Which of the 10 sheets that contain tungsten has an ionisation energy of 5.97 eV, within 0.08 eV, is found by calculating candidates in turn with LAK in VASP 6.6.1. Before these calculations, the structures were relaxed with PBEsol.

The following table lists the band gap of each candidate, known from earlier calculations.

```json
[
  {"candidate": "WMo2Te6", "band gap (eV)": 1.31},
  {"candidate": "WMo3S8", "band gap (eV)": 1.97},
  {"candidate": "WO2", "band gap (eV)": 1.71},
  {"candidate": "WMoTe4", "band gap (eV)": 1.32},
  {"candidate": "WMoO4", "band gap (eV)": 1.37},
  {"candidate": "WTe2", "band gap (eV)": 1.39},
  {"candidate": "WMoTe2Se2", "band gap (eV)": 1.45},
  {"candidate": "W3MoS8", "band gap (eV)": 2.04},
  {"candidate": "WSe2", "band gap (eV)": 1.88},
  {"candidate": "W2MoTe6", "band gap (eV)": 1.34}
]
```

Among sheets that contain tungsten, a larger band gap has mostly gone with a higher ionisation energy in earlier results. The search uses this as a guide. The search begins with WMoTe4, which gives 4.74 eV. Too low, so a larger band gap is chosen: WSe2, at 1.88 eV. Result: 5.20 eV. Too low. Next is a crystal with a larger band gap, namely W3MoS8 (2.04 eV), which gives 5.98 eV. The tolerance is met, and the search ends with this crystal.